The question considered is which pressure brings the minimum direct gap of CaTi2GeO6 (Fm-3m) to 2.057 eV, with a tolerance of 0.004 eV. It is answered by optB88-vdW calculations in SIESTA 5.4.2. All calculations start from structures previously relaxed with PBEsol. Calculations are available only at the following settings: 0, 3, 6 and 9 GPa.

A first calculation at 0 GPa gives 2.001 eV. A value that is too low at the outermost setting leaves only one direction open. This was the outcome of the first run, and the search continued with 3 GPa, which gave 2.030 eV.

A linear estimate from the last two results places the target near 5.8 GPa. The closest setting, 6 GPa, gives 2.057 eV. As the result falls within the tolerance, the search is complete.